Using mBJ in VASP, we calculate the band gap of 12 crystals that contain niobium one at a time until one comes to 3.43 eV, within 0.10 eV. We took the crystal structures as relaxed beforehand with PBE. For every candidate we already know the mean atomic mass, given in the following table.

```
candidate         structure  mean atomic mass (u)
NbAlO4                 C2/m                 30.65
YNbSi2O8                I-4                 30.50
TaNbO5               P2_1/m                 50.55
TaNbAg2O6               R-3                 58.56
Li2NbBiO6                R3                 41.18
TaNbN2                 Imm2                 75.47
LuYNb2O8                 P1                 48.14
KNbO3      cubic perovskite                 36.00
NbSbO5                   Cc                 42.09
NbP                  I4_1md                 61.94
TaNbBi2                Imm2                172.95
NbAgWO6                  R3                 53.40
```

Among crystals that contain niobium, a higher mean atomic mass has mostly gone together with a smaller band gap in earlier results. This helps us decide which candidate to try. Starting with KNbO3, we get 2.26 eV. The value is too low. YNbSi2O8 has a lower mean atomic mass, namely 30.50 u, so it comes next, giving 3.40 eV. Its value matches the target of 3.43 eV within the tolerance, so this is the crystal the search was meant to find.